# Biaxial strain in the (0001) plane as a control of the density in TlSbPBr (R3m)

This section locates, by PBEsol calculations in VASP, the biaxial strain in the (0001) plane for which the density of TlSbPBr (R3m) equals 6.609 g/cm³ within 0.005 g/cm³. Calculations are available only at -0.8, 0, +0.8 and +1.6 %.

At +0.8 %, the first calculation yields 6.575 g/cm³. The value so far is too low. Since stretching a crystal usually lowers its density, the next run used 0 %, which gave 6.609 g/cm³. This value falls within the tolerance, and no further runs are needed.